For Y2Ge2Te5 (P-3m1), runs with rVV10 in the unnamed code were used to locate the biaxial strain in the (0001) plane that gives a volume per atom of 31.777 Å³ ± 0.060 Å³. The search is restricted to the computed settings, namely -1.5, -0.75, 0, +0.75 and +1.5 %.

The run at -1.5 %, the first of the series, gives 31.585 Å³.

As stretching a crystal usually gives it more volume, and the value obtained so far was too low, the search continued with 0 %. The result was 32.190 Å³.

A linear estimate from the last two results places the target near -1.02 %. The closest setting, -0.75 %, gives 31.890 Å³.

Between the adjacent settings -1.5 % and -0.75 % the result passes 31.777 Å³, but neither setting gives a value within the tolerance. The best available is -0.75 %, which gives 31.890 Å³. Interpolating linearly between the two suggests that the target would be reached near -1.03 %.

The following table gives all runs described above, in the order in which they were made.

| strain (%) | volume per atom (Å³) |
|---|---|
| -1.5 | 31.585 |
| 0 | 32.190 |
| -0.75 | 31.890 |